Task: find the biaxial strain in the (001) plane that brings the density of LiCdAu2Pt4 (Pmmm) to 17.55 g/cm³. The result may deviate by 0.02 g/cm³. We compute with LDA in Quantum ESPRESSO. Only the following settings can be computed: -1.2, 0, +1.2 and +2.4 %.

First run: at 0 %, the value is 17.67 g/cm³. The value so far is too high. We know that stretching a crystal usually lowers its density. The next setting is therefore +2.4 %. It gives 17.46 g/cm³. From the last two runs, a straight line gives about +1.4 %. We take +1.2 %, the nearest setting. It returns 17.55 g/cm³. The target of 17.55 g/cm³ is met within the tolerance. The search stops here.